Selecting from films with (110) faces by ionisation energy

Using PBEsol in VASP 6.6.1, we calculate the ionisation energy of 8 films with (110) faces one after the other until one reaches 6.56 eV within 0.07 eV. The geometries rest on LDA, with which we relax each crystal before the calculations reported here. The starting point is the band gap of each candidate, which earlier calculations supply as follows.

```
candidate,crystal structure,film,band gap (eV)
Zn2Ge2As3P(110),–,"8 Å, P at the surface",0.396
AlAgTe2(110),I-42d,11.0 Å,1.366
SrF2(110),fluorite,8.0 Å,5.692
TiO2(110),rutile,9.6 Å,1.445
ZnGeAs2(110),–,"8 Å, As at the surface",0.318
GaAs(110),Pa-3,12.2 Å,0.214
ZrO2(110),I4_1/amd,7.0 Å,3.334
RbKCl2(110),P4/mmm,9.4 Å,4.962
```

Earlier calculations on films with (110) faces reveal a trend: the crystals with a larger band gap mostly show a higher ionisation energy as well. The search follows this trend.

We take GaAs(110) first and obtain an ionisation energy of 4.60 eV.

Too low a value calls for a larger band gap. With 4.962 eV, RbKCl2(110) fits, and its calculation yields 6.06 eV.

We are below the target and move to SrF2(110), whose band gap of 5.692 eV is larger. This gives 6.55 eV.

The crystal therefore satisfies the condition, and the search stops here.